This memo reports a search for the pressure at which HfO2 (P4_2/nmc) has a band gap of 4.436 eV, to within 0.005 eV. All runs use LDA in VASP. Only the following settings can be checked: 0, 3, 6, 9 and 12 GPa.

At 12 GPa, the starting point, the result is 4.394 eV. Too low at the extreme setting means every candidate left lies on one side of it. The next run uses 6 GPa and returns 4.436 eV. The result meets the target (4.436 eV) within tolerance. Search complete.